Which of 11 crystals of space group P4/mmm has a Young's modulus of 309.68 GPa, within 7.00 GPa? This is answered by calculating the Young's modulus of one candidate at a time, with PET-OMat-S in UPET. The table below lists the mean nearest-neighbour distance of each candidate, taken from earlier calculations.

| candidate | mean nearest-neighbour distance (Å) |
|---|---|
| AlGa4Co5 | 2.489 |
| Ni9PtRu2 | 2.527 |
| Ba2VPO6 | 2.041 |
| GaCuRe2 | 2.603 |
| MgVPI | 2.727 |
| Ti3Rh2Mo | 2.680 |
| Zr2TiTaN4 | 2.238 |
| Re2MoO9 | 1.891 |
| Nb2CuRu | 2.740 |
| TiNb4Ru5 | 2.726 |
| Fe2Co5Ni | 2.479 |

Among crystals of space group P4/mmm, earlier results suggest that the Young's modulus mostly falls as the mean nearest-neighbour distance rises. The search uses this to choose the next candidate.

1. Ti3Rh2Mo is calculated first, with a result of 142.69 GPa.
2. The last result is too low, so a crystal with a smaller mean nearest-neighbour distance is next: Ba2VPO6, whose mean nearest-neighbour distance is 2.041 Å. It gives 194.91 GPa.
3. That is below the target. The next candidate therefore has a smaller mean nearest-neighbour distance: Re2MoO9, at 1.891 Å, which gives 314.52 GPa.

This crystal fits the search, and no further candidates are needed.